### Locating the pressure at which Si7PbC8 (P3m1) reaches a target change in volume per atom

Search over pressure for Si7PbC8 (P3m1). Goal: change in volume per atom -4.3 % ± 0.3 %. Each run uses LDA in VASP 6.6.1. Runs are available only at 4, 8, 12 and 16 GPa.

At 12 GPa the result is -5.1 %. This is below the target. To find which way to go, a second run follows at 8 GPa. It gives -3.6 %. Settings 8 GPa and 12 GPa are neighbours, and the target -4.3 % falls between their results. Both lie outside the tolerance, so no setting is accepted. 8 GPa comes closest, with -3.6 %. By linear interpolation the target corresponds to roughly 9.9 GPa.